At which strain along [110] under uniaxial stress does the density of Ba2TiSnO6 (Fm-3m) come to 6.769 g/cm³, within 0.007 g/cm³? We answer this with HSE06 calculations in VASP. Runs are available at -4.5, -3, -1.5 and 0 % and at no other setting.

The first run, at 0 %, gives 6.719 g/cm³. The value so far is too low. Since stretching a crystal usually lowers its density, the search moves to −3 %, which gives 6.819 g/cm³. The linear estimate from the last two runs points to about −1.5 %, so we run at −1.5 %, the closest available setting. It yields 6.767 g/cm³. This falls inside the tolerance, and no further run is needed.